### Strain along [0001] under uniaxial stress and the volume per atom of Zr5Hf3N8 (P-6m2)

The aim was to find the strain along [0001] under uniaxial stress at which the volume per atom of Zr5Hf3N8 (P-6m2) reached 11.33 Å³, within 0.01 Å³. Each run was an LDA calculation in VASP. No runs were possible at settings other than -1.5, -0.75, 0, +0.75 and +1.5 %.

The first run, at 0 %, gave 11.43 Å³. At this point the result was too high. It is known that stretching a crystal usually gives it more volume, so the search moved to −1.5 %. This gave 11.33 Å³. That value was close enough to 11.33 Å³, and the search stopped there, having taken two runs.